Using PBEsol in VASP 6.6.1, we work through 9 crystals that contain silicon, one at a time, in search of a formation energy of −2.22 eV/atom within 0.05 eV/atom.

For each candidate, the volume per atom is already known from earlier calculations:

```
candidate   structure  volume per atom (Å³)
Ni3PdSiGe3         Pm                13.500
BaSrSi2N4      Cmc2_1                14.432
HfFeNiSi2        Cccm                13.201
Si2GeSnO8        Immm                 9.307
MgAl2Si2        P-3m1                18.825
MgSiAs2          P3m1                23.917
CdSiN2            R3m                12.132
CoPtSi       P6_3/mmc                12.211
Ti2TaVSi4        Pmm2                14.170
```

For crystals that contain silicon, earlier results link a larger volume per atom to a mostly higher formation energy, and the search relies on this link.

The search starts at CdSiN2, whose formation energy is −0.22 eV/atom. To bring the result down, we take a crystal with a smaller volume per atom, namely Si2GeSnO8 at 9.307 Å³. Its result is −2.20 eV/atom. This crystal is the one the search looks for, so it ends here.